**Identification of a crystal with a target volume per atom among crystals that contain oxygen**

Which of 12 crystals that contain oxygen has a volume per atom of 10.3 Å³, within 0.4 Å³, was determined by calculating the volume per atom of the candidates one by one with HSE06 in VASP.

The following table gives the known mean atomic mass for each candidate.

```
candidate	mean atomic mass (u)
Li2CO3 (P6_3/mcm)	12
ZrHf2TiO8 (C2/m)	52
SnO2 (fluorite)	50
CaTiO3 (I4/mcm)	27
BaMoO4 (I4_1/a)	50
SnO2 (I-42d)	50
Ag4WMoO8 (F-43m)	60
Ti2SiGeO8 (I-4m2)	27
CaAl2O4 (P2_1/m)	23
GeO2 (P4_12_12)	35
TiSn3O8 (Immm)	44
Ca3SiO (Pm-3m)	33
```

The choice of the next candidate was based on earlier results for crystals that contain oxygen, according to which a higher mean atomic mass is mostly accompanied by a larger volume per atom.

A value of 15.6 Å³ was obtained for the first candidate, GeO2. The value being above the target, the next candidate was CaAl2O4, which has a lower mean atomic mass (23 u). It gave 10.3 Å³. Since this result lies within the tolerance, the search was concluded with this crystal.